We want to know at which strain along [0001] under uniaxial stress the density of SiGeSn (P3m1) reaches 4.73 g/cm³, within 0.01 g/cm³. We answer this with PET-MAD-S 1.6 calculations in UPET. Runs are available at -2.4, -1.2, 0, +1.2 and +2.4 % and at no other settings.

A first calculation at +1.2 % returns 4.66 g/cm³. The value obtained so far is too low. Since stretching a crystal usually lowers its density, the next run uses 0 %, which gives 4.70 g/cm³.

The linear estimate from the last two runs is about −0.9 %. The nearest setting we can use is −1.2 %, and it gives 4.73 g/cm³. The result is close enough to the target of 4.73 g/cm³, and no further runs are needed.